The question here is which of 12 crystals that contain selenium has an effective electron mass of 0.506 mₑ, within 0.020 mₑ, where the effective electron mass is calculated with optB88-vdW in CP2K 2026.2 one candidate at a time. The geometries were taken from an earlier relaxation with PBE+D3(BJ).

The table below collects the minimum direct gap for every candidate, taken from earlier calculations.

```
candidate     structure  minimum direct gap (eV)
Sn3SeS5            P3m1                      1.1
Hf2Se3S            P3m1                      1.3
In3Se2S              Cm                      0.4
Al4SeS3            P3m1                      2.5
Bi2SeO5            Aem2                      2.8
ScSbTeSe2           R3m                      0.6
Bi2Sb2Te4SeS         Cm                      0.3
ScInSe3            P3m1                      1.0
W2TeSe3          P2_1/m                      1.0
WMoTe2Se2          P3m1                      1.2
In4SeS3            P3m1                      0.6
Mo4SeS7            P3m1                      1.2
```

Among crystals that contain selenium, a larger minimum direct gap has mostly gone together with a larger effective electron mass in earlier results. We use this to choose the next candidate.

The first candidate is Sn3SeS5, and its effective electron mass comes out as 0.368 mₑ.

Below target. A candidate with a larger minimum direct gap is taken: Hf2Se3S, minimum direct gap = 1.3 eV, giving 0.474 mₑ.

Below target. The next choice is Al4SeS3, with a larger minimum direct gap of 2.5 eV. Its result is 0.511 mₑ.

Since the result agrees with the target value, 0.506 mₑ, within the tolerance, this is the crystal we wanted.